Among 11 crystals of three elements, we look for one with a transverse speed of sound of 3.70 km/s, to within 0.06 km/s. Calculations use PET-OMat-S in UPET, one candidate per run.

For each candidate, the mean nearest-neighbour distance from earlier calculations is listed here.

```
candidate          mean nearest-neighbour distance (Å)
LiMgPd2 (Heusler)                               2.6824
Ti2AlCo (P4/mmm)                                2.6400
Ti2AlAg (I4/mmm)                                2.8345
Ta4CrC5 (R-3m)                                  2.1921
Ta2NbC3 (Cmmm)                                  2.2341
Na6MnO4 (P6_3mc)                                2.2182
Nb2Cr3Mo (R-3m)                                 2.6402
AlCo6P4 (P-6m2)                                 2.2601
Fe4Co3Ni (I4/mmm)                               2.4544
InNi2Sb (Immm)                                  2.7559
VZnNi (Imm2)                                    2.5522
```

Among crystals of three elements, a larger mean nearest-neighbour distance has mostly gone with a lower transverse speed of sound in earlier results, and this guides which candidate we try. First up is Fe4Co3Ni, which gives 2.30 km/s. The result is below the target, which points to a crystal with a smaller mean nearest-neighbour distance. For Ta4CrC5, with a mean nearest-neighbour distance of 2.1921 Å, the value obtained is 3.67 km/s. That matches the target within the tolerance. This crystal is the one we were looking for.